Finding a target cohesive energy in crystals of space group R3m

The task is to find, among 10 crystals of space group R3m, a crystal with a cohesive energy of 5.12 eV/atom, give or take 0.07 eV/atom. We compute the candidates one by one with r2SCAN in VASP. Each candidate's mean atomic mass is given here:

| candidate | mean atomic mass (u) |
|---|---|
| LiGaO2 | 27.17 |
| AlN | 20.49 |
| AuCSN | 63.76 |
| AlSbO3 | 39.35 |
| MgInAsSe | 73.25 |
| LiAlO2 | 16.48 |
| LiCSN | 16.25 |
| ZnAlPSe | 50.58 |
| AgCSN | 41.49 |
| CuCSN | 30.41 |

Among crystals of space group R3m, mean atomic mass and cohesive energy mostly move in opposite directions: a higher mean atomic mass tends to mean a lower cohesive energy. This guides our choice. First candidate: AuCSN, with 4.21 eV/atom. This is too low, so we pick a crystal with a lower mean atomic mass: AlSbO3, at 39.35 u. It gives 5.15 eV/atom. This is the crystal we wanted. We stop here.